Target: minimum direct gap = 1.050 eV ± 0.040 eV. Candidates: 10 crystals of space group Cm that contain sulfur. Method: PBE+D3(BJ) in the unnamed code, one candidate per run.

The table lists the volume per atom of each candidate as obtained in earlier calculations.

```
candidate	volume per atom (Å³)
Mo4TeSe4S3	19.4
Sb3AsTe2Se3S	27.1
Ga8Se7S	24.1
Ga6TeSe2S3	24.0
WSeS	18.7
In6TeSe2S3	28.8
In3TeSeS	30.7
In8TeSe6S	29.7
Al6TeSe2S3	23.9
Sn3Se5S	25.1
```

In earlier results for crystals of space group Cm that contain sulfur, the minimum direct gap mostly falls as the volume per atom rises: a larger volume per atom goes with a smaller minimum direct gap. The candidates are chosen accordingly. The first candidate is Sn3Se5S, with a minimum direct gap of 0.601 eV. The value is below the target, which calls for a smaller volume per atom. Mo4TeSe4S3, at 19.4 Å³, gives 1.078 eV. The tolerance is met, and this crystal is the one looked for. The search took two runs.